Selection of a crystal by degree of spin polarisation near the Fermi level from crystals that contain platinum

Among 10 crystals that contain platinum, one with a degree of spin polarisation near the Fermi level of 53.9 %, within 1.0 %, was sought. Candidates were calculated one after another with WC in SIESTA 5.4.2.

Earlier calculations had already given the mean nearest-neighbour distance for every candidate. These values are shown in the table.

| candidate | structure | mean nearest-neighbour distance (Å) |
|---|---|---|
| FeCoNiPt | Pmmm | 2.5497 |
| MnFePt2 | I-4m2 | 2.6409 |
| VPt | CsCl type | 2.6795 |
| Mn3Zn4Pt | Cmmm | 2.6234 |
| Ni3Pt | Pmmm | 2.4705 |
| CoPt | P4/mmm | 2.6303 |
| FePt3 | Cu3Au type | 2.7342 |
| FePt | CsCl type | 2.6185 |
| Fe3NiPt2 | P4/mmm | 2.5026 |
| MnFeCo3Pt3 | R-3m | 2.6179 |

Earlier results for crystals that contain platinum showed that those with a larger mean nearest-neighbour distance mostly had a lower degree of spin polarisation near the Fermi level. This trend guided the choice of candidates. First, CoPt was calculated. Its degree of spin polarisation near the Fermi level came out as 64.2 %. The result lay above the target. The next candidate, MnFePt2, had a larger mean nearest-neighbour distance (2.6409 Å) and gave 54.1 %. This crystal met the target, so the search stopped here.